Search among films that contain magnesium for a wanted minimum direct gap

Aim: among 15 films that contain magnesium, find one with a minimum direct gap of 1.88 eV, within 0.09 eV. Candidates are calculated one by one with PBE in VASP. Candidates and their mean nearest-neighbour distance from prior calculations:

```
candidate	crystal structure	film	mean nearest-neighbour distance (Å)
Mg2ZnO3(100)	C2/m	12.8 Å	2.122
MgHg2SeS2(11-20)	P3m1	6.4 Å	2.494
MgZn2CdO4(010)	Cm	5.1 Å	1.954
MgSiN2(11-20)	P3m1	6.2 Å	1.769
MgHg4S5(11-20)	R3m	4.2 Å	2.464
Mg2SO(110)	P4/mmm	14.6 Å	2.208
Na2MgPb(10-10)	P6_3/mmc	4.5 Å	2.955
Mg4CdS5(11-20)	R3m	4.1 Å	2.384
Mg2PBr(11-20)	R3m	4.2 Å	2.449
BaMg2P2(11-20)	P-3m1	6.6 Å	2.694
Mg3PN(100)	Pnma	5.9 Å	2.131
MgF2(101)	rutile	10.3 Å	1.972
MgZnO2(101)	I4_1/amd	7.7 Å	2.034
KMgAs(100)	P4/nmm	11.4 Å	2.916
MgHfN2(110)	I-42d	8.6 Å	2.030
```

Earlier results for films that contain magnesium show that a larger mean nearest-neighbour distance mostly goes with a smaller minimum direct gap. This guides the choice of the next candidate.

First run on KMgAs(100): 0.87 eV. Being below the target, this result points to a crystal with a smaller mean nearest-neighbour distance. BaMg2P2(11-20), whose mean nearest-neighbour distance is 2.694 Å, gives 1.09 eV. A straight line through the last two results puts the target at a mean nearest-neighbour distance of about 1.897 Å. Nearest among those left: MgZn2CdO4(010) (1.954 Å), giving 1.49 eV. Since the value is below the target, MgSiN2(11-20) follows, with its smaller mean nearest-neighbour distance of 1.769 Å. It gives 1.82 eV. This crystal meets the target within tolerance, found after four runs. End of search.